Which of 10 crystals that contain tungsten has a minimum direct gap of 2.91 eV, within 0.09 eV? The minimum direct gap is calculated with PBEsol in VASP, one candidate at a time. Structural relaxation had been done earlier, with PBE. For every candidate, the mean atomic mass is known in advance. The values are as follows.

| candidate | mean atomic mass (u) |
|---|---|
| HfWO5 (Pm) | 63.2 |
| Li2WSnO6 (R3) | 41.2 |
| ZrWO5 (I4mm) | 50.7 |
| WMoO6 (Pmm2) | 47.0 |
| MgZnW2O8 (P2) | 48.8 |
| Li2ZrWO6 (R3) | 38.5 |
| Mg2WGeO6 (R3) | 40.1 |
| WO3 (P4/ncc) | 58.0 |
| Li2TiWO6 (R3) | 34.2 |
| WO3 (P-42_1m) | 58.0 |

Since earlier results for crystals that contain tungsten show that those with a higher mean atomic mass mostly have a smaller minimum direct gap, the mean atomic mass of each candidate offered a guide to where its minimum direct gap would lie.

The search starts with WO3 (P-42_1m), which gives a minimum direct gap of 1.19 eV.

The result is too low. Turning to a lower mean atomic mass, the next candidate is Li2WSnO6 (41.2 u), which gives 2.78 eV.

According to a straight line through the last two results, a mean atomic mass of about 39.8 u should meet the target. The closest of the remaining crystals is Mg2WGeO6, with 40.1 u, which gives 2.02 eV.

The result for Mg2WGeO6 moved away from the target, against the rule of thumb, so the mean atomic mass is not all that counts. The search continues. With the value too low, a candidate with a lower mean atomic mass follows. Li2TiWO6, whose mean atomic mass is 34.2 u, gives 2.92 eV.

This matches the target of 2.91 eV, so the search stops with this crystal.